To find which of 9 crystals that contain lead has a Debye temperature of 411 K within 10 K, calculations with SevenNet-l3i5 in SevenNet were carried out candidate by candidate. For all candidates, the mean atomic mass is known in advance, as listed below.

| candidate | structure | mean atomic mass (u) |
|---|---|---|
| Ba2HfPbO6 | P4/mmm | 75.6 |
| ZrTi2Pb3O9 | P-3m1 | 63.5 |
| TaPb2BiS6 | C2/m | 99.7 |
| Lu2Pb2O7 | C2/m | 79.7 |
| TaPb2AsS6 | C2/m | 86.3 |
| CaNb2PbO6 | P4/mmm | 52.9 |
| BaZr2PbO6 | P4/mmm | 62.3 |
| PbSe | rock salt | 143.1 |
| HfPbO3 | cubic perovskite | 86.7 |

Among crystals that contain lead, a higher mean atomic mass has been found in earlier results to go mostly with a lower Debye temperature, and the choice of candidates was guided accordingly. The first candidate is TaPb2AsS6, whose Debye temperature was calculated as 190 K. A crystal with a lower mean atomic mass was needed after this low value, and CaNb2PbO6, at 52.9 u, was calculated, giving 425 K. Drawing a straight line through the last two results gives a mean atomic mass of about 54.9 u. Calculation of BaZr2PbO6, the nearest remaining candidate at 62.3 u, yielded 449 K. Against the rule of thumb, BaZr2PbO6 led away from the target. The mean atomic mass is thus not the sole factor, and further candidates were considered. As the value exceeded the target, Ba2HfPbO6, whose mean atomic mass is higher at 75.6 u, was calculated next and gave 409 K. The result matches the target of 411 K, and the search among the crystals was ended.